### The density of crystals that contain hafnium and the choice of a crystal

Calculations with PBEsol in the unnamed code are used to find which of 10 crystals that contain hafnium has a density of 6.12 g/cm³, within 0.10 g/cm³. They are made for one candidate at a time. The following table lists the known mean atomic mass of every candidate.

| candidate | mean atomic mass (u) |
|---|---|
| HfTi3C4 (P4/mmm) | 46.3 |
| ZrHfSe4 (P4/mmm) | 97.6 |
| Hf3WSi8 (Amm2) | 78.7 |
| HfNbGe2 (P4/mmm) | 104.2 |
| LaHfN2 (R-3m) | 86.4 |
| Hf2Ge (I4/mcm) | 143.2 |
| ZrHfN2 (P6_3/mmc) | 74.4 |
| HfTiSiSnO8 (I-4m2) | 41.8 |
| Ba4ZrHf2TiO12 (I4/mmm) | 61.9 |
| HfVB2 (P4/mmm) | 62.8 |

In earlier results for crystals that contain hafnium, the crystals whose mean atomic mass is higher mostly have a density that is higher. This trend guides the choice.

The search starts with ZrHfSe4. Its density is 7.10 g/cm³. The result lies above the target. We therefore turn to a crystal with a lower mean atomic mass, namely LaHfN2 (86.4 u), and obtain 10.26 g/cm³. Against expectation, LaHfN2 ends up further from the target. The mean atomic mass is a guide, not a law, and the search continues. To bring the value down, we move to a lower mean atomic mass and take HfTiSiSnO8, at 41.8 u. The calculation gives 6.12 g/cm³. HfTiSiSnO8 meets the target with 6.12 g/cm³, after three runs.